### The share of As replaced by P that gives Al3Ga2InAs6 (Cm) a chosen lattice parameter a

The target is a lattice parameter a of 4.0542 Å for Al3Ga2InAs6 (Cm), with a tolerance of 0.0080 Å. The setting varied is the share of As replaced by P. Each run uses PBEsol in VASP. Calculations could be carried out at 0, 33.3, 50, 75 and 100 % and at no other settings.

A first calculation at 33.3 % returns 4.0089 Å. The value falls short of the target. A second run at 75 % is needed to find the direction. It yields 3.9449 Å.

By a linear estimate, the target lies at roughly 4 %. The run is made at 0 %, the nearest available setting. It returns 4.0597 Å. The result falls within the tolerance. In total, the search took three runs.